The mean nearest-neighbour distance of crystals that contain platinum and a search for a target value

Here the question is which of 13 crystals that contain platinum has a mean nearest-neighbour distance of 2.7546 Å, within 0.0200 Å. To answer it, I calculate the mean nearest-neighbour distance with RPBE in SIESTA, one crystal at a time. For every candidate I already know the mean atomic mass, as the following table shows.

| candidate | structure | mean atomic mass (u) |
|---|---|---|
| Co2Ni2PtSi3 | Pm | 64.32 |
| FeNiPt2 | P4/mmm | 126.17 |
| TiTaPtRu | Pmmm | 131.24 |
| Co2Pt2Si3Ge | Pm | 83.11 |
| FePt | CsCl type | 125.46 |
| ScPt | CsCl type | 120.02 |
| Rb2PtCl6 | Fm-3m | 64.30 |
| Ni3PdPt4Si8 | Pm | 80.47 |
| NiPd3Pt4Si8 | Pm | 86.43 |
| Y2NiPtSb2 | P-4m2 | 112.52 |
| Pt3W | I4/mmm | 192.27 |
| CoPtB2 | I-4m2 | 68.91 |
| CoPt | CsCl type | 127.01 |

Earlier results for crystals that contain platinum show that those with a higher mean atomic mass mostly have a larger mean nearest-neighbour distance. I use this to guide my choice.

I start with Rb2PtCl6, whose mean nearest-neighbour distance comes out as 2.6608 Å.

To bring the value up, I go to a crystal with a higher mean atomic mass: Ni3PdPt4Si8 (80.47 u). It gives 2.3914 Å.

For Ni3PdPt4Si8 the result went against the rule of thumb and away from the target. This tells me that more than the mean atomic mass matters, and I go on with the search. Since the value is too low, I choose a crystal with a higher mean atomic mass, namely CoPt at 127.01 u. Its result is 2.6394 Å.

Too low, so the next candidate should have a higher mean atomic mass. I pick TiTaPtRu, with 131.24 u, which gives 2.7632 Å.

This crystal meets the requirement, so no further candidates need to be checked.